The target is a Fermi velocity of 6.38 ×10⁵ m/s for HgSe (rock salt), with a tolerance of 0.03 ×10⁵ m/s. The setting varied is pressure. Each run is an rSCAN calculation in GPAW. Before these calculations, each structure had been relaxed with r2SCAN. Runs are available only at 0, 1.5, 3, 4.5 and 6 GPa.

At 0 GPa, the first result is 5.91 ×10⁵ m/s. The first run sat at the edge of the available settings. It came out too low. Settings on only one side are left to try. The run with 3 GPa gives 6.24 ×10⁵ m/s.

The last two points, joined by a straight line, meet the target at about 4.3 GPa. The closest setting on offer is 4.5 GPa. There the value is 6.39 ×10⁵ m/s. That is within the allowed distance from 6.38 ×10⁵ m/s. The search is complete.